**Mean nearest-neighbour distance of ZnSe (zinc blende) as a function of share of Se replaced by S: locating a target value**

For ZnSe (zinc blende), the share of Se replaced by S is sought at which the mean nearest-neighbour distance equals 2.365 Å within 0.004 Å. The search uses PBEsol as implemented in GPAW. It should be borne in mind that the workflow permits runs at 0, 25, 50, 75 and 100 % alone.

Run one is made at 100 % and gives 2.319 Å.

Next is 50 %, which gives 2.358 Å. It was chosen because the first run, at an extreme of the range, gave a value below the target, so only one side of the range was left to search.

The change was in the right direction but too small. A run further along, at 0 %, gives 2.438 Å.

The target therefore lies between the results at 0 % and 50 %, so the next run is at 25 %, between the two. It gives 2.376 Å.

The search ends without a match. Settings 25 % and 50 % are neighbours, and their results bracket the target of 2.365 Å, yet both fall outside the tolerance. Of the two, 50 % comes closest, with 2.358 Å, and linear interpolation puts the target at roughly 40 %.